# Identification of a crystal of prescribed volume per atom among crystals that contain cobalt

Which of 13 crystals that contain cobalt has a volume per atom of 9.61 Å³, within 0.30 Å³? The volume per atom is calculated with PBE in GPAW 26.7.0, one candidate at a time. The mean atomic mass of each candidate is already known and is listed below.

```
candidate         mean atomic mass (u)
NaCoO2 (R-3m)                       28
Mn2CoAuSb2 (R3m)                   102
Ti2CoMo (P2/m)                      63
Al2CoPt (P4/mmm)                    77
Co3W3Si2Ge (P-6)                    95
CoRh (P-3m1)                        81
Co2Pt4Ge3 (Amm2)                   124
AlCo2Mo (P4/mmm)                    60
YVCoCu (Amm2)                       66
CdFeCo2 (P4/mmm)                    72
Co3Ni3WMo (P3m1)                    79
CoCO3 (R-3c)                        24
CoNi3Ge4 (R3)                       66
```

For crystals that contain cobalt, a larger volume per atom has mostly been found together with a higher mean atomic mass in earlier results, and candidates are chosen on this basis.

The first crystal calculated is YVCoCu, with a volume per atom of 17.27 Å³. As the value lies above the target, CoCO3 is selected, having a lower mean atomic mass of 24 u. It gives 9.55 Å³. Accordingly, CoCO3 is the crystal sought, its value of 9.55 Å³ meeting the target of 9.61 Å³.